Target: a band gap of 1.6 eV ± 0.1 eV, among 11 crystals that contain sulfur. Each band gap is calculated individually with GLLB-SC in GPAW. Before these calculations, all structures had been relaxed with PBEsol. The mean atomic mass of each candidate is already known:

```
candidate,structure,mean atomic mass (u)
Mg3Hg3Se2S4,Cm,80
MgZn2S3,I-4m2,42
RuS2,Pa-3,55
K3NaS2O8,P-3m1,24
BaZnSO,Cmcm,63
GeSn2Te2S,P3m1,100
CdS,wurtzite,72
ZnCdHg2S4,P3m1,88
Cd4Se3S,P-43m,90
AlCd2AgS4,Pmn2_1,61
ZrS2,P2_1/c,52
```

Previous results for crystals that contain sulfur show mean atomic mass and band gap moving in opposite directions in most cases, with a higher mean atomic mass usually paired with a smaller band gap. This guides the selection.

The search begins with AlCd2AgS4, whose band gap is 3.0 eV. Too high. The next candidate, CdS, has a higher mean atomic mass of 72 u and gives 2.5 eV. The last two results, on a straight line, reach the target at a mean atomic mass of about 92 u. We take Cd4Se3S (90 u), the nearest remaining, and get 1.6 eV. It is the crystal that was looked for, found after three runs.